**Dependence of the volume per atom of Ga2AsP (Cm) on the biaxial strain in the (100) plane and choice of a working point**

The aim of this experiment is to find the biaxial strain in the (100) plane at which Ga2AsP (Cm) has a volume per atom of 21.1 Å³, with a tolerance of 0.1 Å³. The runs use PBEsol in VASP 6.6.1. We can perform runs at -3, -2, -1 and 0 %, but at no other settings.

The first run, at 0 %, gives 21.3 Å³. Because stretching a crystal usually gives it more volume, a result that is too high tells us which side to search next. The protocol takes -2 % and obtains 20.7 Å³.

A linear estimate from the last two points puts the target near -0.7 %, so the run is made at -1 %, the closest setting available, and gives 21.0 Å³. The deviation from the target is now within the tolerance. The search therefore ends after three runs.